In this example, runs with MACE-MPA-0+D3(BJ) in MACE are made at different settings of biaxial strain in the (10-10) plane until the mean nearest-neighbour distance of MgZn3O4 (P3m1) lies within 0.0006 Å of 1.9713 Å. Only the settings -2.25, -1.5, -0.75 and 0 % can be computed.

The search starts at 0 %. The result there is 1.9836 Å. The current value is too high, and stretching a crystal usually moves its atoms apart. Accordingly, −1.5 % is chosen next. It gives 1.9751 Å. A straight line through the last two points puts the target near −2.17 %. We run at −2.25 %, the nearest available setting, and obtain 1.9712 Å. This meets the target of 1.9713 Å within the tolerance. The search is complete.